### LiInO (P4/mmm): finding the biaxial strain in the (001) plane that gives a chosen volume per atom

The target is a volume per atom of 13.974 Å³ for LiInO (P4/mmm), to within 0.020 Å³. Runs with PBE in the unnamed code at different values of the biaxial strain in the (001) plane are used to locate it. Only the settings 0, +0.5, +1 and +1.5 % were available for the runs.

The initial setting is 0 %, and it gives 13.840 Å³. With the value too low, the choice of the next setting follows from the fact that stretching a crystal usually gives it more volume. Accordingly, +1 % is tried next, and it yields 14.089 Å³. Drawing a straight line through the two most recent points gives roughly +0.54 % for the target. The closest setting we can use is +0.5 %, and it yields 13.964 Å³. Since this matches the target of 13.974 Å³ within the tolerance, no further runs are needed.